## Target minimum direct gap within a group of crystals that contain caesium

Among 13 crystals that contain caesium, which one has a minimum direct gap of 2.355 eV, within 0.200 eV? HSE06@PBE calculations in GPAW are run for one candidate at a time. The calculations use structures relaxed beforehand with PBE. For every candidate, the mean atomic mass is already known. It is listed below.

| candidate | structure | mean atomic mass (u) |
|---|---|---|
| CsKTeCl6 | F-43m | 56.9 |
| CsKPtBr3Cl3 | R3m | 79.2 |
| Cs2Li2SiO4 | P-1 | 41.3 |
| Cs3Sb2Cl9 | P-3m1 | 68.7 |
| Cs2Na2Sb2O5 | Cm | 57.8 |
| CsRbICl | P4mm | 95.2 |
| Cs2PdC2 | P-3m1 | 79.3 |
| Cs3NbO8 | I-42m | 51.6 |
| Cs2InSbBrCl5 | I4mm | 76.0 |
| CsKSnCl6 | F-43m | 55.9 |
| CsPH2O4 | P2_1/m | 28.7 |
| CsAlSiO4 | P6_3 | 36.0 |
| Cs2TlBiBr6 | Fm-3m | 115.9 |

For crystals that contain caesium, earlier results indicate that the minimum direct gap is mostly smaller where the mean atomic mass is higher. The search uses this to decide which candidate to try.

CsKSnCl6 is calculated first. It gives 3.848 eV.

Above the target. A higher mean atomic mass is needed, so CsKPtBr3Cl3 comes next, with 79.2 u. Its result is 2.782 eV.

The last two results, joined by a straight line, point to a mean atomic mass of about 88.5 u. CsRbICl, at 95.2 u, is the closest left. It gives 4.979 eV.

The result for CsRbICl moved away from the target, against the rule of thumb. So the mean atomic mass is not all that counts. The search goes on. Since the value is above the target, Cs2TlBiBr6 follows, its mean atomic mass of 115.9 u being higher. It returns 2.246 eV.

This crystal meets the target. Done.